## Picking from crystals that contain lead by maximum zone-centre phonon frequency without LO shift

Search among 16 crystals that contain lead for a maximum zone-centre phonon frequency without LO shift of 591.88 cm⁻¹, tolerance 30.00 cm⁻¹. Each candidate run separately with PET-OMAD-S+D3(BJ) in UPET.

Each candidate already has a calculated mean nearest-neighbour distance. The values are below.

| candidate | mean nearest-neighbour distance (Å) |
|---|---|
| SrPbPI (Pmm2) | 2.836 |
| Si5PbC6 (Cm) | 1.894 |
| SnPbSb2 (R3m) | 2.836 |
| PbTiO3 (cubic perovskite) | 2.108 |
| BaTi2PbO6 (Fm-3m) | 2.123 |
| CsPbIBr2 (Amm2) | 3.100 |
| SiPbP2 (R3m) | 2.329 |
| SiGePbN4 (Pm) | 1.866 |
| Si2GePbO8 (Pm) | 1.836 |
| Si5PbC6 (P31m) | 1.901 |
| PbO2 (Pbcn) | 2.133 |
| SrPbAsI (Pmm2) | 2.891 |
| Zn4PbTe5 (R3m) | 2.642 |
| Si5PbN8 (Pm) | 1.760 |
| Si5PbC6 (P3m1) | 1.896 |
| Zn4PbSe5 (R3m) | 2.457 |

Among crystals that contain lead, earlier results link a larger mean nearest-neighbour distance to a lower maximum zone-centre phonon frequency without LO shift in most cases. The choice follows this. First calculation, CsPbIBr2: 166.02 cm⁻¹. This is below the target, so a crystal with a smaller mean nearest-neighbour distance is next: Zn4PbSe5, with 2.457 Å. It gives 239.72 cm⁻¹. Too low a result points to a smaller mean nearest-neighbour distance, and Si5PbC6 (P31m), at 1.901 Å, is calculated next, yielding 887.56 cm⁻¹. From the last two results, a straight line points to a mean nearest-neighbour distance of about 2.155 Å. Ran PbO2 (2.133 Å): 601.11 cm⁻¹. That matches the target of 591.88 cm⁻¹. This is the crystal we looked for.